The aim of this search is to find the strain along [001] under uniaxial stress at which the volume per atom of VMo3S8 (Imm2) reaches 16.739 Å³, within 0.008 Å³. The question is answered with LDA calculations in CP2K 2026.2. Only the settings 0, +0.5, +1 and +1.5 % are available for the runs.

At +0.5 %, the first run gives a value of 16.637 Å³.

So far the value is too low. Since stretching a crystal usually gives it more volume, the next setting should lie on the side that corrects this, and +1 % was chosen. It gave 16.688 Å³.

A linear estimate from the last two points puts the target at roughly +1.50 %. The next run is therefore made at +1.5 %, the nearest available setting, and gives 16.738 Å³.

The value now agrees with the target of 16.739 Å³ within the tolerance, and the search is complete after three runs.

The table below lists all of the runs described above, in the order in which they were carried out.

| strain (%) | volume per atom (Å³) |
|---|---|
| 0.5 | 16.637 |
| 1 | 16.688 |
| 1.5 | 16.738 |